### The share of Ge replaced by Ga at which Si7Ge4C (Cm) reaches a chosen lattice parameter a

At which share of Ge replaced by Ga does the lattice parameter a of Si7Ge4C (Cm) reach 14.0815 Å, within 0.0050 Å? Calculations with PBEsol in the unnamed code answer this. The available settings are 0, 8.33, 12.5 and 25 %, and no other values can be run.

The search begins with a run at 0 %, which gives 14.0104 Å. Next comes 8.33 %, which gives 14.0635 Å. It is chosen because the first run, made at the extreme setting, gave a value that was too low, so only settings on the opposite side are left to try.

From a straight line through the two latest points, the target should be near 11.2 %. At 12.5 %, the nearest possible setting, we get 14.0800 Å. The search is therefore complete after three runs, with the result within the tolerance.